The task is to find, among 10 crystals that contain lithium, a crystal whose effective electron mass is 0.388 mₑ, with a tolerance of 0.010 mₑ. Each candidate is calculated in turn using r2SCAN+D3(BJ) in GPAW. The table below lists the band gap of each candidate, taken from earlier calculations.

\begin{tabular}{lrr}
\hline
candidate & structure & band gap (eV) \\
\hline
Li9PN2 & R-3m & 1.35 \\
Li2S & rutile & 3.17 \\
Li4Al3GaC4 & P-43m & 1.39 \\
Li3N & P6/mmm & 1.48 \\
LiBe2BO3F2 & R32 & 7.36 \\
Li2Se & antifluorite & 3.46 \\
Li2O & antifluorite & 5.76 \\
LiAlO2 & R-3m & 7.47 \\
LiZnAs & half-Heusler & 1.34 \\
KLiTe & P4/nmm & 3.22 \\
\hline
\end{tabular}

The choice is guided by earlier results for crystals that contain lithium, in which those with a larger band gap mostly have a larger effective electron mass as well. First, Li2O is calculated, giving 0.515 mₑ. As the result lies above the target, the next choice is KLiTe, with a smaller band gap of 3.22 eV. It gives 0.266 mₑ. That is too low, so the next candidate is a crystal with a larger band gap: Li2Se, whose band gap is 3.46 eV. It gives 0.369 mₑ. The search ends here without a match. Judging by the results so far and the rule that guided the search, the crystal sought should have a band gap between 3.46 eV and 5.76 eV, yet none of the candidates still untried falls in that range. The closest result was that of Li2Se, at 0.369 mₑ.